Which of 9 crystals of space group Imm2 that contain sulfur has a density of 5.621 g/cm³, within 0.090 g/cm³? The density is calculated with r2SCAN+rVV10 in VASP 6.6.1, one candidate at a time.

Each candidate is listed below with its mean atomic mass, which is already known.

```
candidate  mean atomic mass (u)
NbMo3S8                      53
TaMo3S8                      60
W3MoS8                       75
ReMo3S8                      61
WMo3Se2S6                    68
WMo3Te6S2                   108
WMo3S8                       61
AlGaTeS2                     58
Mo2Te3S                     101
```

In earlier results for crystals of space group Imm2 that contain sulfur, the density is mostly higher when the mean atomic mass is higher. This relation is used to select the next candidate. Candidate 1 is NbMo3S8, and the result is 4.795 g/cm³. Since the value falls short of the target, a crystal with a higher mean atomic mass is chosen next. This is WMo3Se2S6, at 68 u, which gives 6.060 g/cm³. The value lies above the target, so WMo3S8, whose mean atomic mass is lower at 61 u, is calculated next. It gives 5.571 g/cm³. This lies inside the tolerance, which identifies this crystal as the one sought.